**Search among point defects in crystals that contain bismuth for a specified change in volume per atom**

The aim is to identify which of 12 point defects in crystals that contain bismuth has a change in volume per atom of -1.74 %, within 0.08 %. The change in volume per atom is calculated for one candidate at a time with PBE+D3(BJ) in the unnamed code.

Earlier calculations provide the distance to the site's neighbours for every candidate, as shown below.

| candidate | crystal structure | defect | mean distance to neighbours (Å) |
|---|---|---|---|
| BiSb3Te3S3 | R3m | 16.7% P | 2.6757 |
| BiSb3Te6 | P1 | Cl-doped, cell of 30 atoms | 3.1829 |
| Bi3SbTe6 | P1 | As-doped, cell of 30 atoms | 2.8481 |
| BiSb3Te5Se | R3m | Sn-doped, cell of 40 atoms | 3.0946 |
| Bi8TeSe3 | P3m1 | In-doped, cell of 48 atoms | 3.2344 |
| BiSb3Te4S2 | R3m | N-doped, cell of 30 atoms | 2.2758 |
| Bi3SbTe3Se3 | Cm | Sn-doped, cell of 30 atoms | 3.0204 |
| Bi2Te3 | R-3m | P-doped, cell of 35 atoms | 2.7401 |
| Bi4Te3 | R-3m | P-doped, cell of 28 atoms | 2.7672 |
| PdBi2 | I4/mmm | As-doped, −1.2% biaxial strain in the (001) plane, cell of 27 atoms | 3.2932 |
| BiSbTeSe2 | R3m | I-doped, cell of 35 atoms | 3.1635 |
| BiSbTe2Se | R3m | 25% As | 2.9781 |

In earlier results for point defects in crystals that contain bismuth, the distance to the site's neighbours and the change in volume per atom mostly rise together: a larger distance to the site's neighbours goes with a larger change in volume per atom. This trend is used in selecting the next candidate.

Starting with Sn-doped Bi3SbTe3Se3, a value of -0.76 % was obtained.

Since the value was above the target, As-doped Bi3SbTe6 was tried next, with a smaller distance to the site's neighbours of 2.8481 Å. The result was -2.28 %.

Joining the last two results by a straight line, the target corresponds to a distance to the site's neighbours of approximately 2.9093 Å. The calculation for BiSbTe2Se with 25% As, the nearest remaining candidate at 2.9781 Å, gave -1.79 %.

The result lies within the tolerance, and the crystal is taken as the one that was looked for.